The question addressed is at which pressure the mean nearest-neighbour distance of HfSn3O8 (Cmmm) comes to 2.2061 Å, within 0.0008 Å. It is answered with CHGNet 0.3.0 calculations in the chgnet package. The available settings are limited to 0, 1.5, 3 and 4.5 GPa.

The first run, at 0 GPa, gives 2.2117 Å.
The value obtained so far is too high. Since pressure usually brings the atoms closer together, 3 GPa was run next, and 2.1999 Å was obtained.
From a straight line through the two most recent results, the target is expected near 1.4 GPa. At 1.5 GPa, the closest available setting, 2.2058 Å is obtained.
This lies within the tolerance of the target, and the search is stopped here.